Target: volume per atom equal to 19.0 Å³ within 0.9 Å³, among 14 crystals of three elements. Method PBE, code GPAW 26.7.0, one candidate per run.

The mean atomic mass of each candidate is already known:

```
candidate,structure,mean atomic mass (u)
Cd4Te3Se,P6_3mc,113.9
TiCo4W,F-43m,77.9
Zr2HfC3,I4/mmm,66.2
SnPbTe3,R3m,141.7
HfRhSi,P-62m,103.2
KInPd,half-Heusler,86.8
Nb2WGe6,C222,89.5
Zr3HfO8,P-42m,48.3
Cd5Te2Se3,Imm2,105.4
SiGeO4,F-43m,27.5
NiPtSi2,Pmc2_1,77.5
BaSr3S4,Pm-3m,66.1
MnFe2Ge,Heusler,59.8
Ag2AuSn,Pmm2,132.9
```

Among crystals of three elements, a higher mean atomic mass has mostly gone with a larger volume per atom in earlier results, so the search uses that.

I started with TiCo4W. Result: 12.2 Å³. That is below target. Next is HfRhSi, with a higher mean atomic mass of 103.2 u. Result: 15.9 Å³. A linear estimate through the last two runs gives about 124.4 u in mean atomic mass. The closest candidate not yet run is Ag2AuSn, at 132.9 u. It gives 19.5 Å³. That is close enough to 19.0 Å³ to be within the tolerance, so this crystal is the one sought.